Calculations with PBEsol in GPAW were used to determine the biaxial strain in the (100) plane at which the in-plane stress of LaCeCd3Pb3 (P-4m2) reaches 1.12 GPa, within 0.20 GPa. No settings other than -2.4, -1.2, +1.2 and +2.4 % were considered in the calculations.

The search is started at −2.4 %, where −2.54 GPa is obtained. The next run used −1.2 %, which gave −1.18 GPa. This setting was chosen on the side indicated by physics, since more stretching needs more tensile stress and the preceding value was too low. A straight line through the last two runs reaches the target at about +0.8 %. The nearest available setting is +1.2 %, which gives 1.01 GPa. The target 1.12 GPa is thereby reached within the tolerance, and no further runs were made.